Search across 11 sulfur vacancies in crystals that contain sulfur. Target defect formation energy: 3.9 eV ± 0.1 eV. Each candidate is run with r2SCAN+D3(BJ) in the unnamed plane-wave code. Earlier calculations supply maximum shift of a host atom for all candidates, listed below.

\begin{tabular}{lrrr}
\hline
candidate & crystal structure & defect & max. shift of a host atom (Å) \\
\hline
ZrSeS & P3m1 & S vacancy (site 1 of 3), cell of 35 atoms & 0.1 \\
TiTaMo2S8 & Pmm2 & S vacancy (next to 2 Mo and 1 Ti), cell of 23 atoms & 0.5 \\
LuHS & P4/nmm & S vacancy, cell of 23 atoms & 0.1 \\
Ta2WMoS8 & Cm & S vacancy (site 7 of 8), cell of 23 atoms & 0.2 \\
WSeS & P-6m2 & S vacancy (site 2 of 2), cell of 47 atoms & 0.0 \\
RbInS2 & I4/mcm & S vacancy, cell of 31 atoms & 0.2 \\
GeSeS & P-3m1 & S vacancy, cell of 53 atoms & 0.3 \\
Mo2SeS3 & Pm & S vacancy (site 1 of 3), cell of 35 atoms & 0.1 \\
GaIn3Se3S & P3m1 & S vacancy, cell of 31 atoms & 0.2 \\
TaMo3S8 & Pmm2 & S vacancy (site 1 of 4), cell of 23 atoms & 0.1 \\
W2Mo2Se3S5 & P3m1 & S vacancy (site 4 of 5), cell of 35 atoms & 0.0 \\
\hline
\end{tabular}

Among sulfur vacancies in crystals that contain sulfur, earlier results link a larger maximum shift of a host atom to a lower defect formation energy in most cases. The search uses this to pick the next candidate.

1. Run 1, the S vacancy in RbInS2: 3.0 eV.
2. The result is below target, so the S vacancy in WSeS, with a smaller maximum shift of a host atom of 0.0 Å, is next. It gives 3.9 eV.

That matches the target of 3.9 eV, so this crystal is the answer. Search closed after two runs.